Among 12 crystals of space group I4/mmm, we want the one that reaches a longitudinal speed of sound of 6.743 km/s, within 0.100 km/s. We compute the longitudinal speed of sound with PBEsol in VASP, one crystal after another.

Earlier calculations tell us the volume per atom of all the candidates. Let us write them down.

| candidate | volume per atom (Å³) |
|---|---|
| ScCu2Si2 | 14.3 |
| BaCu2Se2 | 20.6 |
| TiAl3 | 15.6 |
| Sc2Al5Rh | 16.3 |
| V2Sn | 15.4 |
| Hf2Au | 19.7 |
| Ta2Ag3 | 16.8 |
| SrNi2Ge2 | 17.3 |
| SrCo2Si2 | 15.9 |
| LuCu2Si2 | 14.8 |
| CaRu2P2 | 15.7 |
| ZrHf2C3 | 12.4 |

We lean on a trend from earlier results. In crystals of space group I4/mmm, the ones with a larger volume per atom mostly show a lower longitudinal speed of sound, and that tells us where to look.

We try CaRu2P2 first and find 6.196 km/s.

The result is below the target, so we go for a smaller volume per atom. With LuCu2Si2, at 14.8 Å³, we get 5.373 km/s.

The result for LuCu2Si2 moves away from the target, against the rule of thumb, so volume per atom is not all that matters. We keep searching. Since we're below the target, we try ZrHf2C3, with its smaller volume per atom of 12.4 Å³. It gives 6.758 km/s.

That is the one we want, so we stop the search after three runs.